The task: find the biaxial strain in the (100) plane at which LiSbSe2 (I4_1/amd) has a volume per atom of 22.95 Å³, within 0.06 Å³. We calculate with PBEsol in VASP. We treat the settings as a discrete list: -1.5, -0.75, 0, +0.75 and +1.5 %. A run at any value outside this list is not possible.

Our first setting is 0 %. It gives 22.39 Å³. So far the result is too low. We know that stretching a crystal usually gives it more volume. This points us to +0.75 %, and the run there gives 22.68 Å³.

If we draw a straight line through the last two results, it hits the target near +1.45 %. At +1.5 %, the nearest setting, we obtain 22.98 Å³. The result matches 22.95 Å³ within the tolerance, which ends the search.

The table below lists every run described above, in the order in which we made them.

| strain (%) | volume per atom (Å³) |
|---|---|
| 0 | 22.39 |
| 0.75 | 22.68 |
| 1.5 | 22.98 |